Calculations with MACE-MPA-0 in MACE are run on 10 crystals of space group P3m1 in turn. The aim is a minimum optical phonon frequency of 44.4 cm⁻¹. The tolerance is 2.0 cm⁻¹.

Each candidate has a bulk modulus from earlier calculations. These values are collected in the following table.

```
candidate  bulk modulus (GPa)
HfWMo2N4                341.0
AlCuO2                   92.5
BaAlCdSi2                44.4
AlGa2As2N                82.7
Zn5CdSeS5                62.8
Co3Ru2W                 243.8
GaIn2As2N                65.2
Al6As5P                  85.8
HfTiCN                  231.2
NiCuRu2                 209.6
```

The choice of candidates is guided by earlier results for crystals of space group P3m1. In these, the minimum optical phonon frequency is mostly higher when the bulk modulus is higher.

1. The search starts with Co3Ru2W. The result is 61.2 cm⁻¹.
2. The result lies above the target. The search moves to a lower bulk modulus. The next candidate is NiCuRu2, with 209.6 GPa. It yields 95.3 cm⁻¹.
3. NiCuRu2 breaks the expected tendency. Its result is further from the target than before. The bulk modulus is therefore not the only factor. Since the value is too high, the next crystal needs a lower bulk modulus. Al6As5P has a bulk modulus of 85.8 GPa. Its calculated value is 45.5 cm⁻¹.

This is the crystal the search was looking for. It was found after three runs.